### Setting the lattice parameter a of Sc (hcp) by adjusting the pressure

Question: at which pressure does the lattice parameter a of Sc (hcp) reach 3.24 Å, within 0.01 Å? Calculations with PBE in VASP 6.6.1 answer it. Runs are possible only at 0, 1.5, 3 and 4.5 GPa.

First run at 0 GPa: 3.32 Å. The value so far is too high. Since pressure usually shortens the lattice parameters, the next run uses 1.5 GPa, which gives 3.29 Å.

Drawing a straight line through the last two results puts the target near 4.0 GPa. The closest available setting is 4.5 GPa, which gives 3.24 Å. The target, 3.24 Å, is reached within tolerance, so the search ends here after three runs.